# Screening of crystals of four elements for a target elastic constant C33

Among 10 crystals of four elements, one with an elastic constant C33 of 411 GPa, within 10 GPa, is to be found. Candidates are calculated one at a time with PET-OMAD-S in UPET 0.3.1. Values of formation energy from earlier calculations are given for each candidate in the table below.

\begin{tabular}{lrr}
\hline
candidate & structure & formation energy (eV/atom) \\
\hline
ScAl2In3N6 & P3m1 & -0.7038 \\
Ti2MoCN2 & P3m1 & -1.2156 \\
Ga2InSbN2 & P3m1 & -0.2532 \\
MgZn3Te2S2 & P3m1 & -0.7131 \\
Al5SbAs2P2 & I-4m2 & -0.3946 \\
ZrHf2C2N & I4mm & -1.3610 \\
VW3Si7Ge & I4mm & -0.4149 \\
Al5GaAs2N4 & P3m1 & -0.6573 \\
Nb2Ge2SnC & I-4m2 & 0.2347 \\
Zr2HfC2N & P3m1 & -1.3534 \\
\hline
\end{tabular}

The choice was guided by earlier results for crystals of four elements: where the formation energy is higher, the elastic constant C33 is mostly lower.

1. For Nb2Ge2SnC, taken first, the elastic constant C33 is 156 GPa.
2. To bring the result up, Al5GaAs2N4 is calculated next, with a lower formation energy of -0.6573 eV/atom. It gives 247 GPa.
3. Below target, so the next candidate has a lower formation energy: Ti2MoCN2 at -1.2156 eV/atom, giving 410 GPa.

This crystal is the one sought, and the search ends.